Matching a wanted band gap within crystals of two elements

Which of 11 crystals of two elements has a band gap of 2.403 eV, within 0.200 eV? The band gap is calculated with HSE06@PBE in GPAW 26.7.0, one candidate at a time. All calculations use structures relaxed earlier with rev-vdW-DF2.

The candidates, with their known mean atomic mass:

```
candidate         mean atomic mass (u)
MoTe2 (R3m)                        117
PbSe (P6_3/mmc)                    143
SeBr (Aea2)                         79
MoO3 (P2_1/m)                       36
WTe2 (R3m)                         146
PbO (rock salt)                    112
MgI2 (CdI2 type)                    93
LiF (I4/mmm)                        13
ZnO (wurtzite)                      41
PdBr2 (C2/c)                        89
SnS (P4/nmm)                        75
```

For crystals of two elements, earlier results link a higher mean atomic mass mostly to a smaller band gap. The search uses this to choose candidates. Starting with PbO gives 0.000 eV. To bring the value up, SeBr with a lower mean atomic mass (79 u) is calculated next: 1.568 eV. By a straight line through the last two results, the target lies at a mean atomic mass of about 61 u. SnS (75 u) is nearest and yields 0.625 eV. SnS moved the result away from the target, so the mean atomic mass is not the only factor. The search continues. To bring the value up, MoO3 with a lower mean atomic mass (36 u) is calculated next: 3.350 eV. A straight line through the last two results puts the target at a mean atomic mass of about 50 u. Of those left, ZnO comes nearest (41 u) and gives 2.514 eV. With the result inside the tolerance of the target, this crystal is the one sought. The search took five runs.